## Reaching a target surface energy in LuSi2 (P6/mmm) by adjusting the thickness of a film with (11-20) faces

The target is a surface energy of 0.637 J/m² for LuSi2 (P6/mmm), with a tolerance of 0.020 J/m². Runs with PBE in FLEUR are made at different values of the thickness of a film with (11-20) faces until it is met. Calculations are available only at 4.1, 6.1, 8.2 and 10.2 Å.

At 8.2 Å, the first calculation gives 0.573 J/m². This value is too low. One run does not show which way to move, so a second run is made at 6.1 Å. It gives 0.626 J/m². The target of 0.637 J/m² is thus met within the tolerance. The search ends after two runs.